We want the biaxial strain in the (100) plane that brings the mean nearest-neighbour distance of LaLuO3 (P2_1/m) to 2.250 Å. A deviation of up to 0.001 Å is accepted. The runs use PBEsol, in VASP 6.6.1. Bear in mind that the runs are limited to -1.2, 0, +1.2 and +2.4 %.

The first run is at +2.4 %. It gives 2.255 Å. So far the value is too high. Since stretching a crystal usually moves its atoms apart, the search moves to +1.2 %. The result is 2.250 Å. That lies within the tolerance. The search is complete after two runs.